Which biaxial strain in the (0001) plane brings the maximum zone-centre phonon frequency without LO shift of HfB2 (P6/mmm) to 702.19 cm⁻¹, within 3.00 cm⁻¹, can be answered with MACE-MPA-0 calculations in MACE 0.3.16, and that is what was done here. Keep in mind that the available settings are limited to 0, +0.8, +1.6 and +2.4 %.

The search begins at +2.4 %, which gives 666.13 cm⁻¹. The first run used the setting at the very end of the range, and its result was too low, so the search continued with the settings on the only side left, beginning with +1.6 %. It gave 684.79 cm⁻¹.

Following a linear estimate based on the last two runs, the target lies near +0.85 %. The nearest available choice, +0.8 %, gives 702.42 cm⁻¹. The result is within the tolerance, which ends the search after three runs.

The table below lists every run from the steps above, in the order they were carried out.

```
strain (%)  max. phonon at Γ, no LO shift (cm⁻¹)
2.4                                       666.13
1.6                                       684.79
0.8                                       702.42
```